Among 11 crystals that contain barium, one with an effective hole mass of 1.074 mₑ to within 0.070 mₑ was sought. Candidates were calculated one at a time with PBE in VASP. All crystal structures were relaxed beforehand with PBEsol. The minimum direct gap of each candidate, known from earlier calculations, is listed in the following table.

```
candidate             minimum direct gap (eV)
Ba2Ca3As2O2 (I4/mmm)                      1.1
BaF2 (Pnma)                               7.1
BaCaMg4Sb4 (P2/m)                         0.8
BaZrGa2O6 (P4/mmm)                        2.3
BaTaSbO6 (P312)                           2.8
BaCaMg4Bi4 (P2/m)                         0.4
BaTiSO2 (P4/mmm)                          0.8
BaSrHf2O6 (Amm2)                          3.1
BaSrTi2O6 (Fm-3m)                         1.8
BaZrAl2O6 (R32)                           3.2
Ba3ZrHf2O9 (P-3m1)                        3.7
```

In earlier results for crystals that contain barium, a larger minimum direct gap usually came with a larger effective hole mass. Candidates were selected with this in mind.

1. Calculation starts with BaF2, which gives 2.272 mₑ.
2. The value lies above the target. The search therefore moves to Ba3ZrHf2O9, whose minimum direct gap of 3.7 eV is smaller, and obtains 1.191 mₑ.
3. Next, BaZrAl2O6 is chosen, since its minimum direct gap of 3.2 eV lies nearest to 3.3 eV, where a straight line through the last two results meets the target. It gives 1.064 mₑ.

This matches 1.074 mₑ within the tolerance, and the search ends with this crystal.